Finding the pressure that sets the phonon-limited resistivity at 300 K of TiN (rock salt)

At which pressure does the phonon-limited resistivity at 300 K of TiN (rock salt) reach 15.21 μΩ cm, within 0.08 μΩ cm? We answer this with r2SCAN calculations in the unnamed plane-wave code. The available settings are 0, 1.5, 3, 4.5 and 6 GPa. No other settings can be run.

Starting at 0 GPa yields 16.90 μΩ cm. After a first run at the end of the range that came out too high, only one direction is left. 3 GPa gives 16.00 μΩ cm.

The linear estimate is about 5.6 GPa. We use 6 GPa, the nearest setting, and obtain 15.20 μΩ cm. That is close enough to 15.21 μΩ cm. The search stops after three runs.